Among 12 crystals of four elements, we looked for a crystal whose effective hole mass came to 2.11 mₑ, to within 0.08 mₑ, running LDA in GPAW 26.7.0 for one candidate at a time. The table below gave the band gap for every candidate, taken from earlier calculations.

```
candidate,structure,band gap (eV)
WMoSe3S,Cm,0.75
Ba2Mg4BiAs3,Cm,0.57
Ba3SrLi4P4,C2/m,0.80
AlIn2AsP2,I-4m2,0.91
Mg2SiGeO6,R3,4.88
AlGa2SbP2,I-4m2,0.55
La2LuScO6,P-6m2,3.11
ZnCu2SiS4,I-42m,1.32
Al2InAs2P,Imm2,1.40
La2YAlO6,R-3,4.33
Ba2TaAlO6,Fm-3m,3.63
LuY3Pt4Sb4,P-43m,0.39
```

Earlier work on crystals of four elements had shown that a larger band gap mostly meant a larger effective hole mass, so we chose accordingly.

1. We picked Ba3SrLi4P4 to start with, and it came out at 0.22 mₑ.
2. To bring the value up, the next pick had a larger band gap. It was Mg2SiGeO6, whose band gap was 4.88 eV, and the result was 2.08 mₑ.

So this was the crystal we had been looking for.